The aim is to find, among 12 crystals that contain oxygen, one with a bulk modulus of 87.4 GPa to within 7.0 GPa. I compute the bulk modulus for one candidate at a time using PET-OMAD-S in UPET 0.3.1. Earlier calculations give the volume per atom for each candidate, as summarised below.

| candidate | volume per atom (Å³) |
|---|---|
| NbO (Pm-3m) | 12.29 |
| Ba2TiNbO6 (Fm-3m) | 13.09 |
| HfGeO4 (I4_1/a) | 10.22 |
| Ca4Sb2O (I4/mmm) | 24.77 |
| Ca2Nb2O7 (C2/m) | 15.84 |
| Sr6SnPbO2 (Fm-3m) | 26.57 |
| AlCu3Rh2O6 (C2/m) | 10.98 |
| K2TaVO6 (Fm-3m) | 11.68 |
| BaSr3O4 (Pm-3m) | 17.97 |
| ZrCdO3 (R-3) | 13.13 |
| TiSi3O8 (Cmmm) | 8.47 |
| AlCo2CuO4 (C2/m) | 9.79 |

Since earlier results for crystals that contain oxygen mostly pair a larger volume per atom with a lower bulk modulus, I use the volume per atom to pick which candidate to try. I begin with Ba2TiNbO6 and find a bulk modulus of 169.2 GPa. Too high. A crystal with a larger volume per atom comes next, namely BaSr3O4 at 17.97 Å³, which gives 84.5 GPa. The value agrees with 87.4 GPa within the tolerance, so this crystal is the answer to the search.